Which of 8 films that contain strontium has a surface energy of 0.521 J/m², within 0.030 J/m²? The surface energy is calculated for one candidate at a time, with PBEsol in Quantum ESPRESSO 7.5. Earlier calculations provide the mean nearest-neighbour distance of all candidates. They are collected in the table below.

| candidate | crystal structure | film | mean nearest-neighbour distance (Å) |
|---|---|---|---|
| Sr2VO4(001) | I4/mmm | 12.6 Å | 2.096 |
| BaSrHf2O6(100) | I-42m | 8.7 Å | 2.122 |
| SrSnP(001) | P4/nmm | 8.9 Å | 2.621 |
| Sr2IN(11-20) | R-3m | 4.0 Å | 2.614 |
| SrZrO3(001) | Pnma | 5.8 Å | 2.079 |
| BaSrNF(11-20) | R3m | 3.8 Å | 2.385 |
| SrBrF(100) | P4/nmm | 6.3 Å | 2.653 |
| SrMgO2(001) | Pnma | 5.4 Å | 2.020 |

Earlier results for films that contain strontium show that those with a larger mean nearest-neighbour distance mostly have a lower surface energy. This trend guided the choice of candidates.

The search starts with SrZrO3(001). The result is 1.132 J/m². The result is above the target. So the next candidate has a larger mean nearest-neighbour distance: Sr2IN(11-20), at 2.614 Å. It gives 0.370 J/m². This is too low. A crystal with a smaller mean nearest-neighbour distance is next. This is BaSrNF(11-20), with a mean nearest-neighbour distance of 2.385 Å. It gives 0.516 J/m². This crystal is the one sought. The search needed three runs in total.